### Search for a specified formation energy in crystals of space group Amm2

This section identifies which of 12 crystals of space group Amm2 reaches a formation energy of -2.421 eV/atom to within 0.100 eV/atom. Each candidate is calculated in turn with r2SCAN in VASP.

Earlier calculations give the mean nearest-neighbour distance for every candidate, as listed in the following table.

| candidate | mean nearest-neighbour distance (Å) |
|---|---|
| Sc2Zr4GaTe2 | 2.850 |
| Ga4Ag3 | 2.737 |
| Ni5PdGe3 | 2.364 |
| Zr2Ru3MoSi3 | 2.528 |
| Li8TiSnO8 | 1.903 |
| K2TaNbO6 | 2.103 |
| Ta2Nb3C2N3 | 2.230 |
| ZrHfTi2N2 | 2.144 |
| Nb2PtW | 2.756 |
| Mn3Al2Re | 2.448 |
| TiSnO3 | 1.923 |
| Si5Ge3 | 2.376 |

Earlier results for crystals of space group Amm2 link a larger mean nearest-neighbour distance to a higher formation energy in most cases, and the candidates are chosen accordingly.

For Ga4Ag3, the first candidate, the formation energy comes out as 0.100 eV/atom.

The value is too high. We therefore turn to TiSnO3, whose mean nearest-neighbour distance is smaller at 1.923 Å, and obtain -2.480 eV/atom.

The search is thus complete after two runs, with this crystal as the result.